**Matching a set formation energy across crystals that contain lanthanum**

The search covers 10 crystals that contain lanthanum. Its aim is a formation energy of -2.9717 eV/atom, within 0.1000 eV/atom. Each step is one calculation with LDA in CP2K.

The mean nearest-neighbour distance of every candidate is known from earlier calculations. It is listed below.

| candidate | mean nearest-neighbour distance (Å) |
|---|---|
| LaYO3 (P3m1) | 2.291 |
| LaYGeI2 (P2/m) | 3.004 |
| RbLaSn2O6 (I-42m) | 2.158 |
| LaNi2Cu3 (Cmmm) | 2.495 |
| LaAl2BiO6 (R32) | 1.996 |
| LaAl6 (Pm-3m) | 2.637 |
| LaGaO3 (R-3c) | 2.051 |
| LaYI2O2 (Imma) | 2.608 |
| KLaTe2 (R-3m) | 3.254 |
| LaBi3 (Cu3Au type) | 3.481 |

This search draws on earlier results for crystals that contain lanthanum. In those, the formation energy was mostly higher when the mean nearest-neighbour distance was larger. The next candidate is chosen accordingly. The calculation for LaYGeI2 comes first. Its formation energy is -1.5016 eV/atom. The target is lower. Hence LaNi2Cu3 is tried, whose mean nearest-neighbour distance is smaller at 2.495 Å. Its value is -0.1948 eV/atom. The result for LaNi2Cu3 moved away from the target. This runs against the rule of thumb. So the mean nearest-neighbour distance is not all that counts. The search goes on. Since the value is too high, the search moves to a smaller mean nearest-neighbour distance and takes LaAl2BiO6 (1.996 Å), which yields -2.9697 eV/atom. This crystal meets the target of -2.9717 eV/atom. The search ends here.